Finding a target maximum zone-centre phonon frequency without LO shift among crystals of space group P-62m

We search among 11 crystals of space group P-62m for one with a maximum zone-centre phonon frequency without LO shift of 247.1 cm⁻¹. A difference of 30.0 cm⁻¹ is allowed. Each candidate is calculated in turn with PBEsol in VASP 6.6.1.

We already have the mean nearest-neighbour distance for all candidates from earlier calculations. They are listed below.

```
candidate	mean nearest-neighbour distance (Å)
Rh5Mo	2.6625
CsO	2.1873
KO	2.0742
TiTaSi	2.5546
K5CuSe3	2.8607
Ti3Co3Si2Ge	2.3936
CaCuP	2.6261
NbWSi	2.5528
Ca2AsH3O6	1.4571
Zr3Al3Cu2Pt	2.6003
Cs5NaSe3	3.2262
```

The mean nearest-neighbour distance helps us here. In earlier results for crystals of space group P-62m, crystals with a larger mean nearest-neighbour distance mostly had a lower maximum zone-centre phonon frequency without LO shift.

First we calculate KO. Its maximum zone-centre phonon frequency without LO shift is 865.4 cm⁻¹.

The result is too high. A crystal with a larger mean nearest-neighbour distance should help. We choose Ti3Co3Si2Ge, at 2.3936 Å, and get 438.9 cm⁻¹.

Linear estimate puts the mean nearest-neighbour distance at about 2.5372 Å, so NbWSi (2.5528 Å) is next. It gives 486.6 cm⁻¹.

This goes against our guide. The result for NbWSi is further from the target. Clearly the mean nearest-neighbour distance does not decide everything. The search goes on. To lower the value, a candidate with a larger mean nearest-neighbour distance was selected. Rh5Mo, with 2.6625 Å, gave 252.6 cm⁻¹.

It is within the tolerance, so the search ends with this crystal.